This search uses PBEsol in the unnamed code to find the pressure at which Os (hcp) reaches a density of 22.89 g/cm³ within 0.02 g/cm³. Runs were not possible at arbitrary settings. We could use 0, 1.5, 3, 4.5 and 6 GPa and no others.

A first run at 4.5 GPa returns 22.97 g/cm³. The result so far is too high. Since pressure raises the density, the next setting should lie on the side that corrects this, so we ran 3 GPa, which gave 22.89 g/cm³. This result meets the target within the tolerance, so we stopped the search at this point.